Finding the share of Br replaced by Cl for a target effective electron mass in K2PdBr4 (P4/mmm)

At which share of Br replaced by Cl does the effective electron mass of K2PdBr4 (P4/mmm) come to 0.706 mₑ, within 0.010 mₑ? This is answered with calculations in GPAW, using LDA. The structures used here were not relaxed with the same method. Their relaxation had been done with PBEsol. Calculations are available only at 0, 25, 75 and 100 %.

The first run is at 100 %. It gives 0.930 mₑ. With the starting setting at the edge of what is available and its result above the target, the search can only proceed in one direction. It moves to 25 %, where the calculation returns 0.732 mₑ. The change was in the right direction. It was too small. A run further on, at 0 %, gives 0.704 mₑ. The result falls inside the tolerance. The search is complete.